## Setting the mean nearest-neighbour distance of Ni2Pd2Si3Ge (Pm) by means of biaxial strain in the (010) plane

The task is to find the biaxial strain in the (010) plane at which the mean nearest-neighbour distance of Ni2Pd2Si3Ge (Pm) reaches 2.370 Å, within 0.001 Å. Calculations with PBE in the unnamed plane-wave code answer this. Calculations are available only at -3.6, -2.4, -1.2 and 0 %.

A first calculation at 0 % yields 2.381 Å. A result that is too high calls for a change of setting. The change is chosen because stretching a crystal usually moves its atoms apart. −1.2 % is taken next. It yields 2.378 Å. The last two runs define a straight line. It meets the target at about −4.4 %. The next run is at −3.6 %, the nearest available setting, and gives 2.370 Å. This is within the tolerance. The search ends here.